Among 17 crystals that contain aluminium, we seek one whose shear modulus is 108.82 GPa, to within 4.00 GPa. Runs in the unnamed plane-wave code with r2SCAN give the shear modulus candidate by candidate.

From earlier calculations, the candidates have the following formation energies:

```
candidate	structure	formation energy (eV/atom)
Nb3Al5	P4/mmm	-0.38
Al2PN	P3m1	-0.81
ZnAl2SiAs4	I-42m	-0.45
Al6CuW	P4/mmm	0.00
Al4As3P	Pm	-0.65
Sc2AlInN4	Pmmm	-1.32
Al3As2P	Imm2	-0.67
AlAu	R-3m	-0.28
TiAl6W	P4/mmm	-0.32
LaYAl2O6	Imm2	-3.60
Al3AsP2	P3m1	-0.70
ScAl2GaO6	R3	-3.10
AlGaIn2As2P2	Fmm2	-0.46
Ta3AlRu2	P4/mmm	-0.29
Al4NiRu3	Im-3m	-0.76
Al2AsP	Ima2	-0.68
LiAl3	Cu3Au type	-0.09
```

In crystals that contain aluminium, a higher formation energy usually comes with a lower shear modulus, according to earlier results. The search relies on this.

The first candidate is AlGaIn2As2P2, with a shear modulus of 39.14 GPa. Since the value is too low, we choose ScAl2GaO6, whose formation energy is lower at −3.10 eV/atom. Its result is 111.85 GPa. The value falls within the tolerance, which makes this the crystal the search looks for.